**Matching a target effective hole mass within crystals that contain arsenic**

This search goes through 12 crystals that contain arsenic to find one with an effective hole mass of 1.237 mₑ, within 0.050 mₑ. The effective hole mass is calculated for one candidate at a time, using r2SCAN in GPAW 26.7.0.

From previous calculations, we already know the band gap of every candidate. They are listed below.

| candidate | structure | band gap (eV) |
|---|---|---|
| ScNiAs | half-Heusler | 0.58 |
| Na3AsSe3 | R3c | 1.99 |
| B3As2P | Imm2 | 1.31 |
| CdAgAsS3 | Cc | 1.93 |
| AlGa3SbAs3 | Cm | 0.85 |
| B3Sb2As | P3m1 | 0.85 |
| In4AsP3 | Cm | 0.80 |
| Mg2As2O7 | C2/m | 4.25 |
| SrCaAsI | Pmm2 | 1.06 |
| B3AsP2 | Imm2 | 1.32 |
| In3As2P | I-4m2 | 0.37 |
| Ga4As3P | Cm | 1.24 |

In earlier results for crystals that contain arsenic, the crystals with a larger effective hole mass were mostly the ones with a larger band gap, so we use the band gap to guide the search.

Starting with B3Sb2As, we get 0.205 mₑ. Since that falls short, we go for a larger band gap. Na3AsSe3, with a band gap of 1.99 eV, gives 1.269 mₑ. This crystal meets the target of 1.237 mₑ within the tolerance, and the search ends.